At what biaxial strain in the (0001) plane does the static permittivity of SrMg2N2 (P-3m1) reach 19.03, within 0.08? Calculations with PBE in Quantum ESPRESSO answer this question. Calculations can be run only at the settings -3.6, -2.4, -1.2 and 0 %.

We begin at 0 %. The result is 18.72.

The opening run sat at one end of the range of settings. Its value is too low. This leaves only the settings on one side. The search continues with −2.4 %, which yields 19.59.

By a linear estimate, the target lies at about −0.9 %. The closest setting we can use is −1.2 %, which gives 19.02.

This value is close enough to the target of 19.03. No further run is needed.